Finding a target minimum direct gap among crystals that contain zirconium

Among 17 crystals that contain zirconium, we look for one whose minimum direct gap is 4.8 eV, to within 0.1 eV. Each candidate is calculated separately with G0W0@PBE, using VASP. We take the crystal structures as relaxed earlier with PBE+D3(BJ).

Each candidate comes with a known mean atomic mass, listed here.

| candidate | mean atomic mass (u) |
|---|---|
| ZrHf3Se4S4 (P3m1) | 89 |
| ZrHf2Se5S (P3m1) | 97 |
| ZrS3 (P2_1/m) | 47 |
| ZrMo2O8 (P-3m1) | 37 |
| ZrPtSe2S2 (Pm) | 85 |
| Zr2SeS3 (P3m1) | 60 |
| SrZrI2O2 (P4mm) | 77 |
| ZrHfSi2O8 (Amm2) | 38 |
| ZrPtSe2S2 (P2/m) | 85 |
| ZrHf2S6 (R-3) | 71 |
| ZrNCl (Pmmn) | 47 |
| ZrSnSe2S2 (P3m1) | 72 |
| ZrSnO4 (P-3m1) | 46 |
| ZrIN (Pmmn) | 77 |
| ZrBrN (Pmmn) | 62 |
| ZrHf2TiS8 (P2/m) | 63 |
| ZrS2 (CdI2 type) | 52 |

Among crystals that contain zirconium, a higher mean atomic mass has mostly gone together with a smaller minimum direct gap in earlier results. This helps us decide which candidate to try next.

1. We start the search with ZrHf2Se5S and obtain 1.8 eV.
2. Since the value is too low, the next candidate should have a lower mean atomic mass. We take ZrS3, with 47 u, which gives 2.1 eV.
3. We are below the target, and a crystal with a lower mean atomic mass comes next: ZrMo2O8, at 37 u. Its result is 5.0 eV.
4. The last two results give a linear estimate. The target should lie at a mean atomic mass of about 38 u. Among those left, ZrHfSi2O8 is closest at 38 u. It yields 4.8 eV.

That matches the target of 4.8 eV, so this is the crystal we wanted, and the search is complete after four runs.